Runs with PBEsol in VASP determine the biaxial strain in its plane at which TiVSnS6 (single layer) has a work function of 5.888 eV, within 0.005 eV. Runs are possible at -2, -1, 0, +1 and +2 % only.

The search begins at 0 %, which yields 5.856 eV. The result lies below the target. A second run at +1 % shows the direction and gives 5.875 eV. A straight line through the two latest results meets the target near +1.7 %. The closest available setting is +2 %, which gives 5.887 eV. This result is close enough to 5.888 eV, and the search ends after three runs.